At what pressure does the volume per atom of Zr2N2O (I4/mmm) reach 17.363 Å³, within 0.020 Å³? Calculations with PBEsol in Quantum ESPRESSO were used to find out. Calculations are available only at the following settings: 0, 1.5, 3 and 4.5 GPa.

At 0 GPa, the starting point, the result is 17.522 Å³. The value so far is too high. Since pressure lowers the volume per atom, the next setting to try is 3 GPa, which gives 17.196 Å³. A straight line through the last two runs reaches the target at about 1.5 GPa. The nearest available setting is 1.5 GPa, which gives 17.355 Å³. This is within the tolerance of the target, so the search stops here after three runs.